Searching films that contain aluminium for a chosen band gap

Among 13 films that contain aluminium, we look for a band gap of 1.05 eV with a tolerance of 0.08 eV. The band gap of each candidate is calculated with PBE+D3(BJ) in CP2K 2026.2, one at a time. Earlier calculations give the mean nearest-neighbour distance of each candidate, as listed below.

```
candidate        crystal structure                     film  mean nearest-neighbour distance (Å)
La2Al3In3(0001)                  –   9 Å, In at the surface                                2.964
Al2AsP(11-20)                  R3m                    3.9 Å                                2.335
AlCu(001)                        –   7 Å, Al at the surface                                2.530
AlInO3(001)                   C2/m                   11.7 Å                                1.842
Al4As3P(10-10)                   –   14 Å, P at the surface                                2.398
AlGaO3(10-11)                  R-3                    8.1 Å                                1.815
Al4Cu(001)                       –  12 Å, Al at the surface                                2.630
Al2GaAs2P(010)                Imm2                    6.0 Å                                2.405
Al3Ag(010)                    C2/m                    8.9 Å                                2.726
Al3CuSn(001)                     –  12 Å, Sn at the surface                                2.688
AlAs(110)              zinc blende                   16.2 Å                                2.451
AlGaBiAs(11-20)                R3m                    8.6 Å                                2.541
AlAgSeS(010)                    Cc                    8.3 Å                                2.358
```

To decide which candidate to try, we use what is known about films that contain aluminium. Earlier results show that those with a larger mean nearest-neighbour distance mostly have a smaller band gap.

Candidate 1 is Al3CuSn(001), with a calculated band gap of 0.00 eV. To raise the result, we choose a smaller mean nearest-neighbour distance. The candidate Al2AsP(11-20) (2.335 Å) gives 2.06 eV. Linear estimate: a mean nearest-neighbour distance of about 2.508 Å. Nearest candidate left: AlCu(001), with 2.530 Å. Result: 0.00 eV. Linear estimate from the last two results: mean nearest-neighbour distance about 2.431 Å. The nearest remaining candidate, AlAs(110) at 2.451 Å, gives 1.04 eV. The result lies within the tolerance around the target, which makes this crystal the answer to the search.